Target in-plane stress for Ti2FeNiO6 (R3): search over the biaxial strain in the (0001) plane

This section finds the biaxial strain in the (0001) plane that gives Ti2FeNiO6 (R3) an in-plane stress of 2.8 GPa. The tolerance is 0.5 GPa. SevenNet-0 calculations in SevenNet 0.13.0 are used. The available settings are -2, -1, +1 and +2 %. No other settings can be run.

First run: −2 %, giving −5.1 GPa. The current result is too low. It is known that more stretching needs more tensile stress. This points to +1 %, which gives 2.5 GPa. The result meets the target of 2.8 GPa within the tolerance. The search ends after two runs.